In this example, the question is at which strain along [0001] under uniaxial stress the volume per atom of CdSe (wurtzite) reaches 27.876 Å³, within 0.020 Å³. To answer it, we run calculations with bond-order in LAMMPS. For this question, the allowed settings are -2, -1, 0, +1 and +2 %. A run at any other setting is not possible.

As a first run, we take 0 %. This gives 27.617 Å³. So far the value is too low. Since stretching a crystal usually gives it more volume, the next setting should lie on the side this points to, so we try +1 %. It gives 27.724 Å³. From the last two runs, a linear estimate puts the target at roughly +2.4 %. We take +2 %, the nearest available setting, and obtain 27.869 Å³. Here the result matches the target of 27.876 Å³ within the tolerance, and the search ends.